Calculations with PBEsol in VASP seek the thickness of a film with (010) faces at which the mean nearest-neighbour distance of SrCl2 (Pnnm) equals 2.8412 Å, within 0.0020 Å. Calculations are available only at 6.6, 10, 13.3 and 16.6 Å.

The search starts at 6.6 Å. This gives 2.7972 Å.

A result that is too low at an extreme setting leaves settings on one side only. The search therefore continued with 10 Å. This run gave 2.8232 Å.

The value moved toward the target but did not reach it. So 16.6 Å is tried next. It gives 2.8420 Å.

This is within the tolerance, and the search ended.

A full list of the runs follows. The table keeps the order in which they were made.

```
thickness (Å)  mean nearest-neighbour distance (Å)
6.6                                         2.7972
10                                          2.8232
16.6                                        2.8420
```